The question considered here is which of 8 crystals of space group Cmmm that contain oxygen reaches a minimum direct gap of 3.87 eV to within 0.05 eV. Calculations in VASP with G0W0@PBE address it, candidate by candidate. The calculations were performed on crystal structures that had first been relaxed with LDA. Each candidate is listed below together with its mean atomic mass, which is already known.

```
candidate	mean atomic mass (u)
ZrSnO4	46
TiSiO4	23
NbAlO4	31
Ta2O5	63
HfGeO4	53
ZrTi3O8	30
BaZr2PbO6	62
HfSnO4	60
```

Earlier results for crystals of space group Cmmm that contain oxygen show that those with a higher mean atomic mass mostly also have a larger minimum direct gap. This tendency guides the choice of candidates here.

As the first candidate, BaZr2PbO6 is calculated, yielding a minimum direct gap of 4.19 eV.

Since the result exceeds the target, the next candidate is chosen with a lower mean atomic mass. This is ZrSnO4, with a mean atomic mass of 46 u, and its calculation yields 3.90 eV.

With this result, the crystal sought has been found, the target of 3.87 eV having been met after two runs.